# Adjustment of strain along [1-100] under uniaxial stress to reach the required volume per atom of WTeS (P-6m2)

This memo records a search for the strain along [1-100] under uniaxial stress at which WTeS (P-6m2) has a volume per atom of 21.046 Å³, within 0.020 Å³, using PET-OMat-S+D3(BJ) in UPET. The set of permitted settings is 0, +1, +2 and +3 %. Runs outside this set are not possible.

The first run, at 0 %, gives 20.686 Å³.

The current value is too low. Since stretching a crystal usually gives it more volume, the next run uses +1 %. It gives 20.814 Å³.

The last two runs, joined by a straight line, give an estimate of about +2.8 %. The next run is at +3 %, the nearest setting available, and gives 21.058 Å³.

This satisfies the tolerance, so no further runs are needed. Total: three runs.

All runs described above are listed below in the order in which they were made.

```
strain (%)  volume per atom (Å³)
0                         20.686
1                         20.814
3                         21.058
```